## Which of the crystals that contain tungsten has the wanted maximum zone-centre phonon frequency without LO shift?

I searched 13 crystals that contain tungsten for one with a maximum zone-centre phonon frequency without LO shift of 227 cm⁻¹, allowing 8 cm⁻¹ either way. The maximum zone-centre phonon frequency without LO shift of each candidate came from a separate rVV10 calculation in VASP 6.6.1. We already have the mean nearest-neighbour distance of each candidate from previous calculations. They are:

| candidate | mean nearest-neighbour distance (Å) |
|---|---|
| NbWS4 (P-6m2) | 2.47 |
| NbW (CsCl type) | 2.83 |
| WS2 (P6_3/mmc) | 2.44 |
| NbWSe4 (P-6m2) | 2.61 |
| WMo3S8 (P-6m2) | 2.44 |
| WSe3 (ReO3 type) | 2.49 |
| WMoTe3S (P3m1) | 2.67 |
| WSi2 (I4/mmm) | 2.63 |
| WTe2 (P6_3/mmc) | 2.77 |
| WTeS (P-6m2) | 2.62 |
| WMoTe4 (P-6m2) | 2.77 |
| WS2 (R3m) | 2.44 |
| WMoSe4 (P-6m2) | 2.58 |

For crystals that contain tungsten, earlier results suggest a trend: the mean nearest-neighbour distance and the maximum zone-centre phonon frequency without LO shift tend to move in opposite directions, so those with a larger mean nearest-neighbour distance mostly have a lower maximum zone-centre phonon frequency without LO shift. This guides which one to pick. The search begins with WSi2. Its maximum zone-centre phonon frequency without LO shift is 430 cm⁻¹. Too high, so the next choice is a crystal whose mean nearest-neighbour distance is larger. That is NbW, at 2.83 Å, and it comes out at 229 cm⁻¹. This crystal is the answer, since its result is within the tolerance of the target.